Which of 11 crystals that contain iron has a net spin moment per atom of 1.7 μB, within 0.1 μB? The net spin moment per atom is calculated with vdW-DF-C09 in SIESTA, one candidate at a time.

The density of states near the Fermi level of each candidate, taken from earlier calculations, is listed below.

```
candidate,structure,DOS within 0.2 eV of the Fermi level (states/eV per atom)
FeNiPd2,P2/m,0.988
SrFeCO2,P4/mmm,0.369
Fe2Ni,antifluorite,1.122
KFeF3,I4/mcm,0.810
Fe4N,Pm-3m,1.304
SrFeO3,cubic perovskite,0.221
FeCoNiPt,Pmm2,1.036
FeSnS3,R3m,0.848
Fe3Ni3Sn2,P-6m2,0.871
Ba2Fe2S2OF2,I4/mmm,0.467
Sr2Fe2S2OF2,I4/mmm,0.550
```

Among crystals that contain iron, earlier results indicate that a higher density of states near the Fermi level mostly goes with a larger net spin moment per atom. The choice of candidates was guided by this. Starting with Ba2Fe2S2OF2, a net spin moment per atom of 0.8 μB is obtained. Below target, hence a candidate with a higher density of states near the Fermi level: FeCoNiPt (density of states near the Fermi level 1.036 states/eV per atom) gives 1.4 μB. This is too low, so a crystal with a higher density of states near the Fermi level is taken next: Fe4N, with 1.304 states/eV per atom. It gives 1.7 μB. This matches the target within the tolerance, and the search ends with this crystal.